This search looks for a formation energy of −3.283 eV/atom, within 0.060 eV/atom, among 11 crystals of space group Pm that contain oxygen. Each candidate is calculated in turn with SevenNet-0+D3(BJ) in SevenNet.

The table below lists the known mean atomic mass of each candidate.

| candidate | mean atomic mass (u) |
|---|---|
| TaNb3As4O20 | 38.5 |
| LaLuSc2O6 | 50.0 |
| SiGeSn2O8 | 38.8 |
| Sb2AsPO8 | 39.8 |
| LaLuAl2O6 | 46.4 |
| Mg3Zn4CdO8 | 35.9 |
| Mg2CdSnO4 | 43.0 |
| K8SiSn3O12 | 37.0 |
| Hf2TiSiO8 | 46.7 |
| Al4SnPbO8 | 40.1 |
| BaSrTe2O6 | 57.6 |

In earlier results for crystals of space group Pm that contain oxygen, a higher mean atomic mass usually accompanies a lower formation energy. Candidates are chosen with this in mind.

We compute Mg3Zn4CdO8 first and obtain −1.891 eV/atom.

The value lies above the target, so we move to a higher mean atomic mass. Hf2TiSiO8 has 46.7 u and gives −3.192 eV/atom.

The result is too high. We therefore pick a crystal with a higher mean atomic mass: LaLuSc2O6, at 50.0 u. It gives −3.569 eV/atom.

A total of three runs did not yield the wanted crystal. The search rule, together with these results, points to a mean atomic mass between 46.7 u and 50.0 u. None of the untried candidates has a mean atomic mass within these bounds. The result closest to the target was that of Hf2TiSiO8, at −3.192 eV/atom.